# A search of crystals that contain bromine for a given volume per atom

The question in this section is which of 12 crystals that contain bromine has a volume per atom of 46.6 Å³, to within 1.0 Å³. The volume per atom was calculated one candidate at a time with PET-OMAD-S in UPET.

The mean atomic mass was already available for all the candidates and is listed below.

```
candidate            structure  mean atomic mass (u)
Ca6As2Br3Cl3              P4mm                    53
PbBr2                     Pnma                   122
CsBr                 rock salt                   106
Cs2TeBr3Cl3               Fmm2                    82
CsRb3Br4                 Pm-3m                    89
CsGeBr3       cubic perovskite                    89
CsRbIBr                 P4/mmm                   106
LiAg3Br4                 Pm-3m                    81
K2PbPBr                   Cmmm                    79
KNaBr2                   P-3m1                    55
Cs2AgSbBr6               Fm-3m                    97
Cu3AgBr4                 Pm-3m                    77
```

Among crystals that contain bromine, previous results show that the volume per atom is mostly larger where the mean atomic mass is higher, so the choice was guided by the mean atomic mass.

I began with K2PbPBr, which gives 34.3 Å³. The value is below the target, so the next candidate has a higher mean atomic mass. This is CsBr (106 u), which gives 46.4 Å³. Since this is within the tolerance, the search ended here with the crystal that was being looked for, having needed two runs.